The strain along [111] under uniaxial stress at which the lattice thermal conductivity at 300 K of SrS (rock salt) attains 10.04 W/(m K), within 0.05 W/(m K), was located by means of PET-OMAD-S calculations in UPET. Runs are available at 0, +1.2, +2.4 and +3.6 % and at no other settings.

The first run was performed at 0 % and gave 10.24 W/(m K). An extreme setting was used for the first run, and its value exceeded the target. The remaining candidates therefore all lay to one side of it. Moving to +1.2 % gave 10.03 W/(m K). With this value inside the tolerance, the search was concluded.